Finding the pressure that gives As (R-3m) a target shortest interatomic distance

At which pressure does the shortest interatomic distance of As (R-3m) come to 2.505 Å, within 0.004 Å? This was determined from r2SCAN+rVV10 calculations in the unnamed plane-wave code. Calculations can be carried out at 0, 3, 7, 15, 30, 50, 75 and 100 GPa only.

Starting at 0 GPa, the result is 2.517 Å.

The value so far is too high. Since pressure usually brings the atoms closer together, the next run uses 3 GPa, which gives 2.507 Å.

That lies within the tolerance, and no further runs were needed.